The density of crystals that contain zinc: locating a match

Which of 11 crystals that contain zinc has a density of 5.14 g/cm³, within 0.07 g/cm³? We calculate the density one candidate at a time with PBEsol in VASP.

The candidates and their known mean atomic masses:

```
candidate      structure  mean atomic mass (u)
Ca3Zn4Sb4           Immm                    79
Zn7Mo              Fm-3m                    69
NaZnBi            P4/nmm                    99
Zn3Hg3TeSe2S3       P31m                    98
Zn3CdTe3Se        P4/mmm                    96
Sc2ZnSnO6          P-6m2                    37
BaZnO2            P3_121                    59
ZnAgAuGeTe4          I-4                   119
Zn2SiSnAs4          Ama2                    72
ZnCdO2                Cm                    52
ZnHgS2            Pmc2_1                    83
```

Earlier results on crystals that contain zinc guide the search. In that group, crystals whose mean atomic mass is higher mostly have a higher density. A first calculation for NaZnBi yields 6.48 g/cm³. That is too high, so we take a crystal with a lower mean atomic mass: BaZnO2, with 59 u. It gives 5.82 g/cm³. Since the value is too high, we choose Sc2ZnSnO6, with a lower mean atomic mass of 37 u, and obtain 5.10 g/cm³. That matches the target 5.14 g/cm³ within the tolerance, and the search stops at this crystal after three runs.